This section looks for the strain along [110] under uniaxial stress at which the uniaxial stress of MnCuSb (I-4m2) is 0.530 GPa, within 0.100 GPa. All runs use PBE in VASP. Calculations can be carried out only at the following settings: -2, -1, +1 and +2 %.

The search starts at −2 %, which gives −1.082 GPa.

Physically, more stretching needs more tensile stress. The value so far being too low, the next run uses +1 % and produces 0.474 GPa.

Here the result falls within the tolerance, which concludes the search.